This section searches 10 crystals that contain titanium for one with a volume per atom of 13.537 Å³ to within 0.200 Å³, calculating the volume per atom of each candidate in turn with optB88-vdW in VASP 6.6.1.

For all candidates the mean atomic mass is available in advance, as listed below.

\begin{tabular}{lrr}
\hline
candidate & structure & mean atomic mass (u) \\
\hline
TiMo & Cmmm & 71.9 \\
HfTiC2 & R-3m & 62.6 \\
TiAl3 & Cu3Au type & 32.2 \\
Ti2PdPtGe2 & P-4m2 & 90.4 \\
BaSrTi2O6 & Pmm2 & 41.7 \\
TiNi & Pmma & 53.3 \\
BaSrZrTiO6 & F-43m & 46.0 \\
TiNbMo2 & Heusler & 83.2 \\
Ti3Ru & Cmcm & 61.2 \\
TiPtGe2 & Pmc2\_1 & 97.1 \\
\hline
\end{tabular}

In earlier results for crystals that contain titanium, mean atomic mass and volume per atom mostly rise together, with a higher mean atomic mass corresponding to a larger volume per atom. Candidates are chosen accordingly.

1. The search begins with TiPtGe2, for which the calculated volume per atom is 17.241 Å³.
2. Since the result exceeds the target, the search turns to Ti3Ru, whose mean atomic mass is lower, at 61.2 u. Its result is 15.530 Å³.
3. Above target, so the next choice is BaSrTi2O6, with a lower mean atomic mass of 41.7 u. It yields 12.639 Å³.
4. A straight line through the previous two results gives a mean atomic mass of about 47.8 u for the target. Next is BaSrZrTiO6 (46.0 u), the nearest remaining, with 13.539 Å³.

This is within the tolerance of the target, so this crystal is the one sought.